## Crystals that contain arsenic with a chosen mean nearest-neighbour distance

Using UPET 0.3.1 with PET-OMat-S+D3(BJ), the mean nearest-neighbour distance is calculated for one of 8 crystals that contain arsenic after another, until one comes within 0.02 Å of 2.72 Å.

Below is the mean atomic mass of each candidate, known beforehand.

\begin{tabular}{lrr}
\hline
candidate & structure & mean atomic mass (u) \\
\hline
AlGa2SbAs2 & P1 & 73 \\
K2NiAs2 & Cmcm & 57 \\
Al4AsP3 & Amm2 & 34 \\
InAs & Pa-3 & 95 \\
InBAsN & Amm2 & 54 \\
Sb2As2Te3S3 & Cm & 87 \\
AlB3As4 & P-6m2 & 45 \\
Ca6SbAsN2 & Fm-3m & 47 \\
\hline
\end{tabular}

Earlier results for crystals that contain arsenic show that those with a higher mean atomic mass mostly have a larger mean nearest-neighbour distance, which helps guide the choice. The search starts with Al4AsP3, which gives 2.37 Å. Too low. Moving to a higher mean atomic mass, the next choice is K2NiAs2 (57 u), which yields 2.73 Å. The result falls within the tolerance, so this crystal is the answer and no more candidates need checking.